The aim is to find which of 12 crystals that contain iron has a net spin moment per atom of 1.262 μB, within 0.050 μB, calculating one candidate at a time with SCAN in VASP. Before these calculations, all structures were relaxed with PBEsol.

From earlier calculations, density of states near the Fermi level is already known for each candidate:

```json
[
  {"candidate": "Fe3Ni2Pt (Cmmm)", "DOS within 0.2 eV of the Fermi level (states/eV per atom)": 0.5},
  {"candidate": "FeO (rock salt)", "DOS within 0.2 eV of the Fermi level (states/eV per atom)": 0.6},
  {"candidate": "FeCoB2 (P2_1/m)", "DOS within 0.2 eV of the Fermi level (states/eV per atom)": 0.4},
  {"candidate": "Fe2AsI (R3m)", "DOS within 0.2 eV of the Fermi level (states/eV per atom)": 0.5},
  {"candidate": "KBaFe4As4 (C2/m)", "DOS within 0.2 eV of the Fermi level (states/eV per atom)": 0.6},
  {"candidate": "Fe5Co2Pd2Pt (Amm2)", "DOS within 0.2 eV of the Fermi level (states/eV per atom)": 0.7},
  {"candidate": "FeNi (CsCl type)", "DOS within 0.2 eV of the Fermi level (states/eV per atom)": 1.2},
  {"candidate": "FePt (CsCl type)", "DOS within 0.2 eV of the Fermi level (states/eV per atom)": 1.0},
  {"candidate": "Fe2Ni2AuPt3 (Pmm2)", "DOS within 0.2 eV of the Fermi level (states/eV per atom)": 0.6},
  {"candidate": "FeSe (NiAs type)", "DOS within 0.2 eV of the Fermi level (states/eV per atom)": 0.8},
  {"candidate": "LaFe2PbO6 (R32)", "DOS within 0.2 eV of the Fermi level (states/eV per atom)": 0.2},
  {"candidate": "FeNiPt2 (P2/m)", "DOS within 0.2 eV of the Fermi level (states/eV per atom)": 0.6}
]
```

The choice of candidates draws on earlier results for crystals that contain iron, in which those with a higher density of states near the Fermi level mostly show a larger net spin moment per atom. For the first candidate, KBaFe4As4, the net spin moment per atom comes out at 0.809 μB. Too low. Next is FeSe, whose density of states near the Fermi level of 0.8 states/eV per atom is higher, with a result of 1.252 μB. Being within the tolerance, this crystal concludes the search.